### Selection of a crystal with a target formation energy from crystals of space group Pm-3

Among 12 crystals of space group Pm-3, a crystal is sought whose formation energy equals -0.07 eV/atom to within 0.01 eV/atom. Candidates are calculated one after the other with PBE in VASP. For each candidate, the mean nearest-neighbour distance has been obtained in earlier calculations. These values are as follows.

| candidate | mean nearest-neighbour distance (Å) |
|---|---|
| CaPt6PbO8 | 2.149 |
| V6OsGe | 2.435 |
| Nb6InSn | 2.709 |
| V6SnSb | 2.511 |
| Nb6GaGe | 2.632 |
| Nb6GaSn | 2.649 |
| AlInMo6 | 2.553 |
| AlW6Si | 2.553 |
| Nb6ZnSn | 2.671 |
| Nb6GaPb | 2.642 |
| V6AlAs | 2.433 |
| Lu6CdAu | 3.028 |

Within crystals of space group Pm-3, earlier results show a higher formation energy mostly accompanying a larger mean nearest-neighbour distance, which guides the selection.

Starting with V6AlAs, the calculation gives a formation energy of -0.30 eV/atom. As the value falls short of the target, the next candidate is chosen with a larger mean nearest-neighbour distance. This is Nb6GaSn (2.649 Å), which yields -0.16 eV/atom. A straight line through the last two results puts the target at a mean nearest-neighbour distance of about 2.788 Å. Nb6InSn comes nearest among those left, at 2.709 Å. It gives -0.07 eV/atom. This crystal is therefore the one sought, and the search ends.